### Screening crystals that contain boron for a given formation energy

Target: a formation energy of -0.5012 eV/atom, within 0.0300 eV/atom. Candidates: 13 crystals that contain boron. Method: LDA in VASP, one candidate per run. From earlier calculations, the volume per atom is known for each candidate. The values are:

```json
[
  {"candidate": "B2PN", "structure": "P-4m2", "volume per atom (Å³)": 8.5},
  {"candidate": "NbMoB4", "structure": "Pmmm", "volume per atom (Å³)": 8.8},
  {"candidate": "BP", "structure": "zinc blende", "volume per atom (Å³)": 11.4},
  {"candidate": "InB3Sb4", "structure": "R3m", "volume per atom (Å³)": 21.0},
  {"candidate": "Fe2CoNiB2", "structure": "Fmm2", "volume per atom (Å³)": 8.2},
  {"candidate": "InB2Sb2As", "structure": "I-4m2", "volume per atom (Å³)": 21.0},
  {"candidate": "Al2InBSb4", "structure": "Pm", "volume per atom (Å³)": 26.7},
  {"candidate": "GaB2AsN2", "structure": "Cm", "volume per atom (Å³)": 9.8},
  {"candidate": "KLi2BN2", "structure": "I4/mmm", "volume per atom (Å³)": 11.0},
  {"candidate": "Mn2Fe5CoB4", "structure": "Pm", "volume per atom (Å³)": 8.2},
  {"candidate": "Fe2B", "structure": "I4/mcm", "volume per atom (Å³)": 8.2},
  {"candidate": "Ga3In2BSb6", "structure": "P3m1", "volume per atom (Å³)": 28.0},
  {"candidate": "MnFe2NiB4", "structure": "Pm", "volume per atom (Å³)": 7.6}
]
```

For crystals that contain boron, earlier results link a larger volume per atom to a higher formation energy in most cases. Candidates are chosen with this in mind.

For GaB2AsN2, the first candidate, the formation energy is -0.3937 eV/atom.

Above target, so the next candidate is MnFe2NiB4, with a smaller volume per atom of 7.6 Å³. It gives -0.4717 eV/atom.

With -0.4717 eV/atom, MnFe2NiB4 meets the target. The search ends after two runs.